Which pressure brings the volume per atom of LaB6 (Pm-3m) to 10.07 Å³ within 0.03 Å³? Runs with PET-OMat-S in UPET answer this. Calculations exist for 0, 2.5, 5 and 10 GPa and for no other settings.

We start at 0 GPa. The result is 10.25 Å³.

Because pressure lowers the volume per atom, a result that is too high calls for a move toward 2.5 GPa. That run gives 10.09 Å³. This lies within the tolerance of the target. The search took two runs.